Search among crystals that contain nickel for a target longitudinal speed of sound

Which of 13 crystals that contain nickel has a longitudinal speed of sound of 6.48 km/s, within 0.09 km/s, is determined with MACE-MPA-0 in MACE, the longitudinal speed of sound being calculated for one candidate at a time.

The mean atomic mass of each candidate is already known and is listed below.

| candidate | structure | mean atomic mass (u) |
|---|---|---|
| Ni4Si3Ge | P2_1 | 49 |
| NiCuPdSn | Pmn2_1 | 87 |
| Fe2Ni3Pt3 | P4mm | 109 |
| ZrNiF6 | Fm-3m | 33 |
| Al2CoNi3 | P4mm | 48 |
| CoNiSiGe | P2_1/m | 55 |
| Co6Ni2Si3Ge | Pm | 52 |
| CrNiPdPt | P2/m | 103 |
| AlNi | P4/mmm | 43 |
| Ni3IrSi8 | P4/mmm | 49 |
| NiPt7 | P2/m | 178 |
| CoNi2Ru | P3m1 | 69 |
| Hf2VNi | P4/mmm | 117 |

It is known from earlier results for crystals that contain nickel that the longitudinal speed of sound is mostly lower when the mean atomic mass is higher. The search is directed accordingly.

The search starts with CoNi2Ru, giving 5.94 km/s. The result falls short of the target, and a candidate with a lower mean atomic mass is therefore chosen, namely Al2CoNi3 (48 u). It yields 5.85 km/s. For Al2CoNi3, the value departs from the target against expectation. Evidently more than the mean atomic mass matters, and further candidates are calculated. As the value is too low, ZrNiF6 is calculated next, its mean atomic mass being lower at 33 u. The result is 6.40 km/s. The crystal sought is thus found after three runs.